### Reaching a target volume per atom in LuOs2 (P6_3/mmc) by adjusting the share of Lu replaced by Sc

At what share of Lu replaced by Sc does the volume per atom of LuOs2 (P6_3/mmc) come to 17.138 Å³, within 0.040 Å³? Calculations with r2SCAN in VASP 6.6.1 answer this. The available settings are limited to 0, 25, 50, 75 and 100 %.

We start at 50 % and get 16.939 Å³. Since the value is too low and one run shows no direction, we add a run at 100 %. It comes out at 16.547 Å³. Drawing a straight line through the last two results, we expect the target near 25 %. We take the closest available setting, 25 %, and get 17.129 Å³. The result is close enough to the target, so we are done after three runs.

To close this part, the table below shows each of the runs in turn, in the order they were made.

```
share replaced (%)  volume per atom (Å³)
50                                16.939
100                               16.547
25                                17.129
```